I searched 11 sheets that contain hafnium for an ionisation energy of 6.70 eV, with a tolerance of 0.04 eV, calculating one candidate at a time with HSE06@PBE in GPAW 26.7.0. All geometries had been relaxed with r2SCAN+D3(BJ) before I ran these calculations. Earlier calculations give the band gap of each candidate, listed in the table below.

| candidate | form | band gap (eV) |
|---|---|---|
| Hf3SeS5 | 2 layers | 2.0 |
| Zr2HfSe6 | single layer | 1.4 |
| Hf4Se3S5 | 2 layers | 1.7 |
| HfPtS4 | single layer | 1.6 |
| Zr2Hf3S10 | single layer | 2.2 |
| ZrHfSe2S2 | single layer | 1.6 |
| HfPt2S6 | single layer | 2.4 |
| ZrHf4Se10 | 2 layers | 1.3 |
| HfSeS | 5 layers | 1.4 |
| HfS2 | 2 layers | 2.2 |
| ZrHf2Se6 | 2 layers | 1.3 |

Among sheets that contain hafnium, a larger band gap has mostly gone with a higher ionisation energy in earlier results. I relied on that when picking candidates.

1. First I calculated Zr2HfSe6 and got 6.05 eV.
2. The value is too low, so Zr2Hf3S10 is tried next for its larger band gap of 2.2 eV. It gives 6.95 eV.
3. Linearly, the last two results point to a band gap of about 2.0 eV. The nearest remaining crystal is Hf3SeS5 with 2.0 eV. It comes out at 6.71 eV.

This crystal is the one I was searching for.